Using SCAN in VASP 6.6.1, we look for the strain along [001] under uniaxial stress that brings the uniaxial stress of Sn (I4_1/amd) to 0.73 GPa, within 0.08 GPa. The set of possible runs is fixed: -1, -0.5, +0.5 and +1 %.

We start at -1 %, which gives -0.85 GPa. As more stretching needs more tensile stress, and the result so far is too low, -0.5 % is tried next. It yields -0.41 GPa. On a straight line through the two most recent points, the target would be met at about +0.80 %. The closest available setting, +1 %, gives 0.69 GPa. That is within the tolerance, and the search is complete.